Among 13 crystals that contain tin, one is sought whose effective electron mass equals 0.523 mₑ within 0.020 mₑ. The candidates are calculated one after the other with r2SCAN in VASP 6.6.1.

The values of band gap from earlier calculations are collected in the following table.

| candidate | band gap (eV) |
|---|---|
| ZrSnPb2O6 (R3m) | 3.5 |
| TiCd2SnO6 (R3) | 2.8 |
| Li8GeSnO8 (Amm2) | 3.9 |
| ZnCdSnO4 (Pmma) | 1.1 |
| CaSnO3 (R-3) | 3.7 |
| GeSnO3 (Amm2) | 1.9 |
| Hf2Sn2S5O3 (Cm) | 0.8 |
| HfSn3O8 (C2/m) | 2.7 |
| GaSnBO4 (Pnma) | 3.4 |
| SrHf2SnO6 (P4/mmm) | 3.5 |
| NaLiSn4Cl10 (I422) | 3.1 |
| Au2HgSnSe3S (Cm) | 0.5 |
| Li8TiSnO8 (Amm2) | 4.1 |

Among crystals that contain tin, a larger band gap has in earlier results mostly gone with a larger effective electron mass, and the search is guided accordingly.

For Hf2Sn2S5O3, the first candidate, the calculation gives 0.339 mₑ. Since the value is too low, a candidate with a larger band gap is chosen, namely GeSnO3 (1.9 eV). The calculation gives 0.348 mₑ. As the value falls short of the target, the next candidate should have a larger band gap. This is TiCd2SnO6, at 2.8 eV, which gives 0.360 mₑ. The value is too low. Taking CaSnO3 next, whose band gap is 3.7 eV and thus larger, gives 0.384 mₑ. The result lies below the target. The next choice is therefore Li8TiSnO8, whose band gap of 4.1 eV is larger. Its result is 0.773 mₑ. The last two results, joined by a straight line, point to a band gap of about 3.8 eV. The nearest candidate left is Li8GeSnO8 (3.9 eV), which gives 0.614 mₑ. The search therefore ends without a match. On the evidence of the results so far and the rule that guided the search, the wanted crystal should have a band gap between 3.7 eV and 3.9 eV, yet none of the untried candidates falls within that interval. The closest value obtained was that of Li8GeSnO8, at 0.614 mₑ.